At which biaxial strain in the (111) plane does the volume per atom of SiPbO3 (cubic perovskite) reach 10.65 Å³, within 0.03 Å³? We answer this with PET-OMat-S calculations in UPET 0.3.1. Runs are possible only at -1.6, -0.8, 0, +0.8 and +1.6 %.

The first run, at −1.6 %, gives 10.22 Å³. The current result is too low. It is known that stretching a crystal usually gives it more volume. This points to 0 %, which gives 10.51 Å³. A linear estimate from the last two runs puts the target near +0.77 %. We run at +0.8 %, the closest setting, and get 10.66 Å³. That is close enough to 10.65 Å³. No further runs are needed.